Here the question is which of 15 crystals that contain tin gives a maximum zone-centre phonon frequency without LO shift of 319.98 cm⁻¹. A deviation of 10.00 cm⁻¹ is allowed. The maximum zone-centre phonon frequency without LO shift is calculated candidate by candidate, using rev-vdW-DF2 in VASP. We start from known values. Earlier calculations give the volume per atom of all candidates, listed here.

| candidate | structure | volume per atom (Å³) |
|---|---|---|
| GeSnO2 | P4mm | 16.013 |
| SnPbBr4 | R-3m | 34.724 |
| LiIn2Sn | Heusler | 25.126 |
| AlSnPS | P3m1 | 24.390 |
| ZnSnSeS | R3m | 26.100 |
| MgSnO3 | R3m | 13.952 |
| MoSnSe2S2 | P-6m2 | 21.352 |
| Sn2AsBr | Pmn2_1 | 29.304 |
| SnSe | P4/nmm | 27.495 |
| BaSnO2 | Pma2 | 19.745 |
| ZrSnSe2S2 | Pm | 24.590 |
| Ge3SnTeSe3 | Pm | 25.658 |
| CaSnO2 | P4mm | 17.518 |
| PdSn2 | I4/mmm | 21.971 |
| WSnTe4 | P-6m2 | 28.107 |

Earlier results cover crystals that contain tin. In them, the maximum zone-centre phonon frequency without LO shift is mostly lower where the volume per atom is larger. This helps decide which candidate to try.

1. Start with MgSnO3. The calculation gives 692.90 cm⁻¹.
2. The value is too high. The next crystal, ZnSnSeS, has a larger volume per atom: 26.100 Å³. It gives 323.47 cm⁻¹.

The value lies within the tolerance. The crystal we wanted has been found.